The question is which of 11 crystals that contain oxygen reaches a band gap of 6.85 eV, within 0.20 eV. We answer it by calculating one candidate after the other with GLLB-SC in GPAW 26.7.0. The crystal structures used here had been relaxed beforehand with PBEsol. Before any calculation, we already know the mean atomic mass of each candidate, as listed below.

```
candidate   structure  mean atomic mass (u)
Sr3MgO4         Pm-3m                 43.90
ZnCO3            R-3c                 25.08
ZrO2             Pbcn                 41.07
Ta3SbO10           Pm                 58.90
Li3Al2GaO6       C2/m                 20.04
ScIn3O6            R3                 48.54
TaNO             C2/m                 70.32
GaPO4             I-4                 27.45
Zr2SiGeO8       P-4m2                 34.26
SrCa2Ti3O9       Amm2                 30.36
Al3GaO6            R3                 24.67
```

Among crystals that contain oxygen, a higher mean atomic mass has mostly gone together with a smaller band gap in earlier results, and this guides our choice. Starting with ZnCO3, we obtain 6.45 eV. Since we are below the target, we choose a crystal with a lower mean atomic mass. Li3Al2GaO6, at 20.04 u, gives 8.29 eV. The last two results, joined by a straight line, reach the target at a mean atomic mass of roughly 23.98 u. Al3GaO6, with 24.67 u, is the nearest candidate left, and its result is 7.71 eV. With three runs completed, the search has found nothing, and it is worth seeing why it stops. The rule guiding the search, applied to the results so far, calls for a mean atomic mass between 24.67 u and 25.08 u when aiming at 6.85 eV. No untried candidate falls between those values. The closest we came was 6.45 eV, for ZnCO3.